I wanted to know at which biaxial strain in the (0001) plane the density of MgCo6Ge6 (P6/mmm) reaches 8.60 g/cm³, within 0.04 g/cm³. I answered this with calculations using PBEsol in the unnamed plane-wave code. The answer has to come from runs at -3, -1.5, 0, +1.5 and +3 %, as I cannot run at any other setting.

My first run was at 0 %, and the result is 8.21 g/cm³.

So far the value is too low. Since stretching a crystal usually lowers its density, I moved to -3 %, which gives 8.59 g/cm³.

I accepted this value, since it lies within the tolerance, and made no further runs.